The aim was a mean nearest-neighbour distance of 2.6245 Å for In8TeSe6S (Cm), with a tolerance of 0.0010 Å, reached by varying the biaxial strain in the (100) plane. All runs were done in the unnamed plane-wave code at the r2SCAN+D3(BJ) level. Runs were available for -1.6, -0.8, 0, +0.8 and +1.6 %, and only for these.

A first run was made at 0 %. It gave 2.6361 Å.

It is known that stretching a crystal usually moves its atoms apart. With the value too high, -1.6 % was chosen next and gave 2.6214 Å.

The target was enclosed by the runs at -1.6 % and 0 %. The next run, at -0.8 %, lay between them and gave 2.6285 Å.

Between the neighbouring settings -1.6 % and -0.8 %, the results bracketed the target of 2.6245 Å, yet neither lay within the tolerance. The nearer of the two was -1.6 %, at 2.6214 Å. Interpolating in a straight line gave about -1.25 % for the target.

Every run mentioned above appears in the table that follows, ordered as it was carried out.

| strain (%) | mean nearest-neighbour distance (Å) |
|---|---|
| 0 | 2.6361 |
| -1.6 | 2.6214 |
| -0.8 | 2.6285 |